### How the strain along [010] under uniaxial stress can be chosen to give SiS2 (P2_1/c) a set volume per atom

The question for SiS2 (P2_1/c) is this: at which strain along [010] under uniaxial stress does its volume per atom come to 23.303 Å³, within 0.009 Å³? Calculations with rVV10 in the unnamed plane-wave code will tell us. Here the choice is limited: a run can be performed at 0, +0.8, +1.6 and +2.4 %, and at no other setting.

We begin at 0 %, where the calculation yields 23.118 Å³. To correct a value that is too low, we use the fact that stretching a crystal usually gives it more volume. It points to +1.6 % as the next setting, for which we find 23.237 Å³. Fitting a straight line to the last two points, we expect the target at about +2.49 %, so the next run is at +2.4 %, the nearest available setting. It yields 23.304 Å³. That falls within the tolerance, so no further runs are needed, and the search is complete after three runs.

For reference, the runs discussed above are gathered in the following table in the order in which they were made.

| strain (%) | volume per atom (Å³) |
|---|---|
| 0 | 23.118 |
| 1.6 | 23.237 |
| 2.4 | 23.304 |